Among 13 crystals of space group I4/m, one with a band gap of 0.8 eV (tolerance 0.1 eV) is wanted. Candidates are calculated singly with r2SCAN+rVV10 in VASP. The crystal structures were relaxed beforehand with r2SCAN. The mean atomic mass is available for each candidate beforehand:

```
candidate  mean atomic mass (u)
NbSnPb2O6                    72
Sr2CuWO6                     52
Sr2HfTaO6                    63
Sr2TiSnO6                    44
Nb5Te4                      108
Sr2NiSeO6                    41
Sr2NiSO6                     36
Sr2ZrSnO6                    48
Sr2RuSnO6                    49
Sr2NbSnO6                    48
Sr2CuTeO6                    46
Mg2ZrSnO6                    35
Sr2ZrRuO6                    46
```

Among crystals of space group I4/m, a higher mean atomic mass has mostly gone with a smaller band gap in earlier results. The search uses this to pick candidates.

First, Sr2TiSnO6 is calculated, giving a band gap of 3.6 eV.

That is too high, so a crystal with a higher mean atomic mass comes next: NbSnPb2O6, with a mean atomic mass of 72 u. It gives 0.0 eV.

The last two results, on a straight line, reach the target at a mean atomic mass of about 66 u. We take Sr2HfTaO6 (63 u), the nearest remaining, and get 0.0 eV.

The value falls short. Sr2CuWO6, with a lower mean atomic mass of 52 u, is tried next and gives 0.0 eV.

Since the value is too low, we choose Sr2CuTeO6, whose mean atomic mass is lower at 46 u. The result is 0.8 eV.

The search therefore ends here, with this crystal as the one sought.